**Screening crystals of space group P-43m that contain germanium for a target band gap**

We ask which of 8 crystals of space group P-43m that contain germanium has a band gap of 0.957 eV, within 0.040 eV, and calculate the band gap one candidate at a time with PBEsol in CP2K. Earlier calculations give the formation energy of each candidate, as the table lists.

```
candidate	formation energy (eV/atom)
Si4Ge3C	0.2478
Ti4PdPt3Ge4	-0.8435
SiGe4Sn3	0.0695
Hf4PdPt3Ge4	-1.0164
Si4GeC3	0.2509
Ta4Ge3C	0.7553
Ti4Ni3PtGe4	-0.7455
Ti4NiPt3Ge4	-0.8373
```

The search draws on earlier results for crystals of space group P-43m that contain germanium, in which the band gap is mostly smaller where the formation energy is higher. Ti4PdPt3Ge4 comes first and gives 0.913 eV. Too low. The next candidate, Hf4PdPt3Ge4, has a lower formation energy (-1.0164 eV/atom) and yields 0.985 eV. It is the crystal the search is after, so no further candidate is checked.